One candidate at a time, HSE06@PBE calculations in GPAW give the minimum direct gap of 14 crystals of space group P3m1, until one reaches 3.1 eV within 0.2 eV. The calculations use structures relaxed with PBEsol. For all candidates, the mean atomic mass is known beforehand:

```
candidate    mean atomic mass (u)
Mg6Cd2Se3S5                    48
SiGe7                          67
MgCd5S6                        65
GaAl3N4                        26
MgBeO2                         16
Mg6TeS5                        36
AlInAs2                        73
MgHg2PbS4                      95
Cd3Te2S                       104
Mg6TeSe3S2                     48
B3BiSbAs                       73
Y2AlInN4                       47
ZnCd2S3                        64
Al3As2P                        44
```

Among crystals of space group P3m1, a higher mean atomic mass has mostly gone with a smaller minimum direct gap in earlier results. The search uses this as a guide. The search begins with AlInAs2, at 1.2 eV. Too low, so we move to a lower mean atomic mass: Al3As2P, with 44 u, gives 3.0 eV. At 3.0 eV, Al3As2P reaches the target of 3.1 eV. In total, two runs were needed.